For Au (fcc), which pressure brings the elastic constant C11 to 205.01 GPa? We accept a result within 2.00 GPa. Calculations are done with PBEsol, using Quantum ESPRESSO. Runs are possible only at 0, 1.5, 3, 4.5 and 6 GPa.

We start at 0 GPa. The result is 194.85 GPa.

As the first run was made at an end of the range and fell short, there is just one direction left to explore. Trying 1.5 GPa gives 204.29 GPa.

Close enough. The search stops after two runs.